The mean nearest-neighbour distance of CsF (rock salt) is to reach 2.84 Å within 0.01 Å. The pressure needed is found by calculations with PET-MAD-S 1.6+D3(BJ) in UPET 0.3.1. Calculations can be run at 0, 2, 4 and 6 GPa and at no other settings.

The first run, at 0 GPa, gives 2.99 Å. It is known that pressure usually brings the atoms closer together. With the value too high, this favours 2 GPa, which gives 2.93 Å. Still short of the target after a step the right way. At 4 GPa, further on, the result is 2.88 Å. The last two runs, joined by a straight line, put the target near 5.6 GPa. At 6 GPa, the closest setting available: 2.84 Å. That matches 2.84 Å within tolerance, and the search stops here, after four runs.